**Searching crystals that contain carbon for a target volume per atom**

The aim was to find, among 9 crystals that contain carbon, a crystal whose volume per atom equals 34.0 Å³ to within 0.9 Å³. Each candidate was calculated in turn using r2SCAN+rVV10 in the unnamed code. The candidates and their known mean atomic masses are listed in the table below.

| candidate | structure | mean atomic mass (u) |
|---|---|---|
| Te2C | R-3c | 89 |
| Se2C | R-3c | 57 |
| Te2C | Pbcn | 89 |
| SiGe2C3 | P3m1 | 35 |
| HC | Pbca | 7 |
| ScTl3C3 | P6_3/mmc | 99 |
| PH5C4SO4 | P-1 | 12 |
| AsH5C4SO4 | P-1 | 15 |
| CS2 | R-3c | 25 |

Among crystals that contain carbon, earlier results show that a higher mean atomic mass generally goes with a larger volume per atom. This trend guided the choice of candidates.

PH5C4SO4 was calculated first, with a volume per atom of 11.7 Å³. Since the value was too low, Te2C (R-3c) was calculated next, its mean atomic mass of 89 u being higher. The result was 33.8 Å³. This crystal thus satisfies the target of 34.0 Å³ and concludes the search.